# A screen of crystals of space group Amm2 that contain nitrogen for a target density

Among 11 crystals of space group Amm2 that contain nitrogen, one with a density of 6.285 g/cm³ is sought. The tolerance is 0.300 g/cm³. Calculations run one by one with VASP 6.6.1 and PBE. The candidates and their known mean atomic masses are listed below.

| candidate | mean atomic mass (u) |
|---|---|
| Ga4P3N | 48 |
| Zr2BN3 | 39 |
| NbFe2N3 | 41 |
| BaTlN | 119 |
| HfN | 96 |
| RbPd4N3 | 69 |
| BiN | 111 |
| MgGe5N | 57 |
| RbTl2N | 127 |
| Ga4AsN3 | 49 |
| ScAl4N | 28 |

Among crystals of space group Amm2 that contain nitrogen, a higher mean atomic mass mostly goes with a higher density. This rule comes from earlier results. It is used to pick the next candidate. Candidate one is Ga4AsN3. The calculated value is 5.670 g/cm³. The value is too low. The search moves to a higher mean atomic mass. For MgGe5N, with 57 u, the result is 5.148 g/cm³. The step to MgGe5N went the wrong way. The rule of thumb does not always hold. The mean atomic mass is one factor among others. A result that is too low calls for a higher mean atomic mass. The candidate RbPd4N3 has 69 u. It yields 6.274 g/cm³. This crystal is the one that was looked for.